# Matching a required mean nearest-neighbour distance within crystals that contain indium

The task is to identify which of 10 crystals that contain indium reaches a mean nearest-neighbour distance of 2.119 Å within 0.030 Å. Calculations with r2SCAN+D3(BJ) in VASP 6.6.1 treat one candidate at a time.

The mean atomic mass of each candidate is already known and is listed below.

```
candidate   structure  mean atomic mass (u)
AlInB6P4N4         Pm                    24
AlInAs2        Pmn2_1                    73
In2SbI         P6_3mc                   120
In3Se2S            Cm                    89
In5BiTe9           Cm                   129
GaInSeS        P6_3mc                    74
GaIn2Se2S2       P3m1                    74
InPS4            I222                    46
GaInSe2         P-6m2                    86
In3SbAsP           Cm                    95
```

Within crystals that contain indium, earlier results link a higher mean atomic mass to a larger mean nearest-neighbour distance in most cases. The candidates are chosen accordingly.

1. The first candidate is GaIn2Se2S2, with a mean nearest-neighbour distance of 2.483 Å.
2. This result is too high, so the next candidate has a lower mean atomic mass: InPS4, with 46 u. It gives 2.127 Å.

This crystal fulfils the condition, which concludes the search.